We want the pressure at which TiSnPb2O6 (P4/mmm) has a lattice parameter a of 5.550 Å, within 0.007 Å. The calculations for this are done with PBEsol in VASP. Only the settings 0, 4, 8 and 12 GPa can be used for the runs, so we have to pick from this list.

For a start, we try 0 GPa, which gives 5.645 Å.

So far the value is too high. Here some physics helps: pressure usually shortens the lattice parameters. Following that, we try 8 GPa and get 5.569 Å.

The value moved towards the target but did not reach it, so we continue to 12 GPa and get 5.536 Å.

Neither 8 GPa nor 12 GPa gets within the tolerance, even though the target of 5.550 Å lies between their results and no setting lies between them. We take 12 GPa as the closest, with 5.536 Å. For a rough idea, a straight line between the two results meets the target at about 10.3 GPa.